I have 11 crystals of space group Cm to choose from, and I want one with an effective hole mass of 0.17 mₑ within 0.02 mₑ. I compute the effective hole mass for one candidate at a time, with r2SCAN in VASP.

Here are the known values of the band gap for the candidates, taken from earlier calculations.

| candidate | band gap (eV) |
|---|---|
| ZrTi2Pb3O9 | 2.6 |
| MgCd4HgSe3S3 | 1.2 |
| GeC7 | 1.8 |
| Li4Nb4S7O | 1.0 |
| Al12SbAs2P9 | 1.3 |
| AlGaIn2Sb3As | 0.4 |
| GaB3P4 | 0.6 |
| Zr2HfTiO8 | 3.3 |
| AlGa4SbAs4 | 0.7 |
| Zn2Cd3HgS6 | 1.4 |
| B6AsP5 | 1.3 |

To choose the next candidate, I relied on earlier results for crystals of space group Cm: in these, a larger band gap mostly comes with a larger effective hole mass. I started with Li4Nb4S7O. Its effective hole mass comes out as 0.67 mₑ. Above target, so the next candidate is AlGaIn2Sb3As, with a smaller band gap of 0.4 eV. It gives 0.08 mₑ. From a linear estimate over the last two runs, the band gap should be about 0.5 eV. The closest remaining candidate is GaB3P4 at 0.6 eV, which gives 0.27 mₑ. The search ends here without a match. Going by my results and the rule that guided the search, the wanted crystal should have a band gap from 0.4 eV to 0.6 eV. None of the untried candidates lies in that interval. The nearest I came was 0.08 mₑ, for AlGaIn2Sb3As.